We looked for the biaxial strain in the (010) plane at which HfTiSi4 (Amm2) has a density of 6.189 g/cm³, to within 0.008 g/cm³, using PBE in VASP. Only the settings -1.5, -1, -0.5 and 0 % were available for the runs.

Starting at 0 %, we obtained 6.095 g/cm³.

Because stretching a crystal usually lowers its density and the last result was too low, the next setting followed directly: -1 %. Its run gave 6.174 g/cm³.

The change was in the right direction and not large enough, so the next run went further, to -1.5 %, giving 6.214 g/cm³.

The search ended without a match. The target of 6.189 g/cm³ lay between the results for -1.5 % and -1 %, which are adjacent settings, yet both missed the tolerance. -1 % came closest at 6.174 g/cm³. Linear interpolation put the target at about -1.19 %.